# Searching among crystals that contain sulfur for a target Debye temperature

The task is to find, among 10 crystals that contain sulfur, a crystal whose Debye temperature is 300 K, within 9 K. Each candidate is calculated in turn with MACE-MPA-0 as implemented in MACE. Earlier calculations provide the volume per atom for every candidate. These values are collected below.

| candidate | volume per atom (Å³) |
|---|---|
| Zr2HfVS8 (C2/m) | 22.38 |
| ZrVS4 (Pc) | 18.18 |
| Ca2SeSO6 (Pmn2_1) | 14.65 |
| MgZn2Hg2S5 (Imm2) | 23.34 |
| HfS (WC type) | 17.16 |
| HgS (zinc blende) | 27.14 |
| Y2GaInS6 (P-6m2) | 24.08 |
| PdPt3S4 (Fmmm) | 19.16 |
| ReMoSbS2 (Pm) | 18.84 |
| EuTlSeS (R3m) | 29.24 |

In crystals that contain sulfur, as earlier results show, those with a larger volume per atom mostly have a lower Debye temperature. The search is directed accordingly.

A first calculation for Ca2SeSO6 yields 394 K. The value exceeds the target, so we turn to a larger volume per atom and calculate PdPt3S4 (19.16 Å³), which yields 218 K. A straight line through the last two results puts the target at a volume per atom of about 17.06 Å³. Of the crystals left, HfS comes nearest, with 17.16 Å³, and gives 396 K. A linear estimate from the last two results places the target near a volume per atom of 18.24 Å³. The closest remaining candidate is ZrVS4 (18.18 Å³), which yields 338 K. The last two results define a straight line that reaches the target at a volume per atom of about 18.85 Å³. The nearest candidate still available is ReMoSbS2, with 18.84 Å³, and its result is 303 K. This value agrees with the target of 300 K within the tolerance, so this crystal is the one looked for.